## Tuning the median optical transition energy of ScN (zinc blende) by share of Sc replaced by Ga

The aim here is to find the share of Sc replaced by Ga at which the median optical transition energy of ScN (zinc blende) reaches 6.156 eV, within 0.020 eV. The calculations use r2SCAN in VASP 6.6.1. Only the settings 0, 25, 62.5, 75 and 100 % were available for the calculations.

At 0 %, the first calculation gives 6.101 eV.

Because the starting setting was already at the edge of the range, a result that is too low leaves the search with only one direction to move in. Trying 62.5 % next gives 6.510 eV.

Since the results at 0 % and 62.5 % bracket the target, the next run is at 25 %, in between. The result is 6.143 eV.

That is close enough to the target of 6.156 eV, and the search stops after three runs.

Between the runs, an interpolation gives about 26.3 % for exactly 6.156 eV.